We look for a maximum zone-centre phonon frequency without LO shift of 522.4 cm⁻¹, within 20.0 cm⁻¹, among 15 crystals with the wurtzite structure. Each candidate is calculated separately. The method is SevenNet-0, the program SevenNet. Below is the bulk modulus of each candidate, as found in earlier calculations.

```
candidate  bulk modulus (GPa)
CdO                      87.4
InAs                     39.8
InN                     113.8
CdSe                     44.4
AlN                     193.9
ZnSe                     57.6
GaAs                     58.2
InSb                     37.2
AlAs                     67.4
InP                      56.7
ZnO                     134.0
MgS                      52.4
MgSe                     47.2
ZnS                      69.8
ZnTe                     42.6
```

The bulk modulus helps us here. In earlier results for crystals with the wurtzite structure, crystals with a higher bulk modulus mostly also had a higher maximum zone-centre phonon frequency without LO shift.

1. First we calculate MgS. Its maximum zone-centre phonon frequency without LO shift is 308.9 cm⁻¹.
2. The value is below the target. Next comes InN, whose bulk modulus is higher at 113.8 GPa. The result is 532.2 cm⁻¹.

With this crystal the search is complete.